Crystals that contain magnesium: picking one by its shear modulus

We search 11 crystals that contain magnesium for a shear modulus of 26 GPa, within 2 GPa, calculating one candidate at a time with SevenNet-l3i5 in SevenNet.

From earlier calculations we already have the volume per atom of each candidate, and we put them in a table.

| candidate | structure | volume per atom (Å³) |
|---|---|---|
| Mg2GaIn3O8 | R-3m | 12.669 |
| MgZnPI | Pm | 28.237 |
| MgZnAl4O8 | F-43m | 9.755 |
| MgCu3O4 | Pm | 11.483 |
| MgCu2SiO4 | P-3m1 | 10.873 |
| Mg4Ta2O9 | P3 | 11.421 |
| Mg4Ga2O7 | P6_3/mmc | 11.582 |
| Mg2InN | R-3m | 17.534 |
| MgSnBi2 | R3m | 39.793 |
| Ca2MgPdPt | Imm2 | 22.766 |
| MgZnCd4N4 | P4/nmm | 15.483 |

Here the volume per atom helps us. For crystals that contain magnesium, earlier results show that a larger volume per atom mostly means a lower shear modulus, so we pick candidates accordingly.

1. We begin with Mg2GaIn3O8 and get 58 GPa.
2. The result is above the target, so we go for a larger volume per atom. With MgZnPI, at 28.237 Å³, we get 12 GPa.
3. The linear estimate from our last two results points to a volume per atom of about 23.499 Å³. We take Ca2MgPdPt, nearest at 22.766 Å³, and get 23 GPa.
4. The result is below the target, so we go for a smaller volume per atom. With Mg2InN, at 17.534 Å³, we get 25 GPa.

Mg2InN gives 25 GPa, which meets the target of 26 GPa after four runs.